ScTlS2 (P6_3/mmc): setting the strain normal to the plane by biaxial strain in the (10-10) plane

At which biaxial strain in the (10-10) plane does ScTlS2 (P6_3/mmc) reach a strain normal to the plane of 0.75 %, to within 0.10 %? This is settled by PBEsol calculations run in the unnamed plane-wave code. Only -2, -1, +1 and +2 % are available as settings for the runs.

At +2 %, the first calculation returns -1.33 %. Current result is too low, and a crystal that is stretched in a plane usually gets thinner across it. That points to +1 %, which comes out at -0.68 %. A straight line through the last two runs reaches the target near -1.2 %. The nearest available setting is -1 %, which gives 0.72 %. Close enough to 0.75 %. Done after three runs.